The task is to find the biaxial strain in the (001) plane at which WS3 (ReO3 type) has a volume per atom of 26.558 Å³, give or take 0.090 Å³. We use r2SCAN in GPAW 26.7.0 and try one setting after another. Only 0, +1.5, +3 and +4.5 % are available as settings for the runs, and any answer must be chosen from among them.

A first run at 0 % gives us 25.377 Å³. Since the result so far is too low and since stretching a crystal usually gives it more volume, the sensible next step is +1.5 %. Running it gives 25.981 Å³. Using a straight line through the last two points, we estimate that the target lies at about +2.9 %. The run at +3 %, the nearest available setting, yields 26.610 Å³. The result lies within the tolerance, which means the search is finished. Reaching 26.558 Å³ took three runs.

The table below lists every run described above, in the order in which we carried them out.

<table>
<tr><th>strain (%)</th><th>volume per atom (Å³)</th></tr>
<tr><td>0</td><td>25.377</td></tr>
<tr><td>1.5</td><td>25.981</td></tr>
<tr><td>3</td><td>26.610</td></tr>
</table>